### A prescribed minimum direct gap for V2O5 (Pmmn) and the biaxial strain in the (001) plane required to reach it

The aim is to find the biaxial strain in the (001) plane that brings the minimum direct gap of V2O5 (Pmmn) to 2.483 eV, within 0.010 eV. This is done by a sequence of calculations with LDA+U in SIESTA 5.4.2. All calculations were performed on structures that had been relaxed with r2SCAN beforehand. The settings open to calculation are restricted to -3.6, -2.4, -1.2 and 0 %.

The starting point is 0 %, for which 2.213 eV is found. The first run was made at the outermost setting available, and the value it gave lies below the target. Only settings on one side therefore remain, and the next run is made at -2.4 %, which gives 2.412 eV. If the last two runs are joined by a straight line, the target is reached at about -3.3 %. The nearest setting that can be used is -3.6 %, where the value is 2.489 eV. With this result the target of 2.483 eV is reached within the tolerance, and the search is ended.